This report covers a search for the biaxial strain in the (0001) plane that gives Al2AsP (R3m) a band gap of 2.155 eV within 0.004 eV, based on HSE06@PBE calculations in GPAW 26.7.0. All structures were first relaxed with PBE and then used as input. Only -1.5, -0.75, 0, +0.75 and +1.5 % are available as settings for the runs.

Starting at +0.75 %, the result is 2.147 eV.

This is too low, and the direction is not yet known. A second run at +1.5 % gives 2.156 eV.

This agrees with the target within tolerance, which ends the search.